What share of Y replaced by Lu gives Y2O3 (P-3m1) an electronic permittivity of 4.56, within 0.01? PBEsol calculations in the unnamed plane-wave code provide the answer. The choice is limited to 0, 25, 50, 75 and 100 %, since runs are possible only there.

The search starts at 100 %, which gives 4.63. At the first setting, which lies at one end of those available, the value is too high. It follows that the next candidate is 75 %. This run gives 4.60. Through the last two results, a straight line meets the target at about 42 %, so the next run is at 50 %. It gives 4.56. This is within the tolerance, so the search ends after three runs.